We want the biaxial strain in the (0001) plane at which the density of HfSe2 (CdI2 type) reaches 7.89 g/cm³, within 0.04 g/cm³, and we find it with PBE+D3(BJ) calculations in VASP. The runs are limited to -3, -1.5, 0, +1.5 and +3 %, and nothing in between.

We begin with 0 %, which gives 7.69 g/cm³. Right now we are too low. Here the physics helps: stretching a crystal usually lowers its density. That points us to -1.5 %, which gives 7.89 g/cm³. We are within the tolerance now, so we can stop. In total it takes two runs.